Biaxial strain in its plane as a means of setting the minimum direct gap of CdGeI6 (single layer)

The following runs, performed with PBE+rVV10L in VASP, seek the biaxial strain in its plane that brings the minimum direct gap of CdGeI6 (single layer) to 0.512 eV, with a tolerance of 0.005 eV. The structural parameters on which these values rest were obtained in an earlier relaxation with PBEsol. Calculations are available only at the following settings: -0.8, 0, +0.8 and +1.6 %.

The search begins at 0 %, where the result is 0.456 eV. This is below the target. Since a single run does not show which direction to take, a second run is made at −0.8 %. It gives 0.424 eV. Linear estimation from the two latest results suggests a setting of about +1.40 %. The nearest one available, +1.6 %, returns 0.515 eV. The deviation from the target is within the tolerance, and the search stops here.